**Search over thickness of a film with (0001) faces for a chosen work function of Te (P3_121)**

Search over thickness of a film with (0001) faces for Te (P3_121): the work function should come to 4.44 eV within 0.03 eV. Calculations: LDA, PySCF. All geometries come from a prior relaxation with PBE. Calculations can be done at 4, 9.9, 15.9 and 21.8 Å only.

At 15.9 Å the calculation gives 4.90 eV.

Above target. To find the direction, a second run at 4 Å: 4.44 eV.

This is within the tolerance, so the search ends.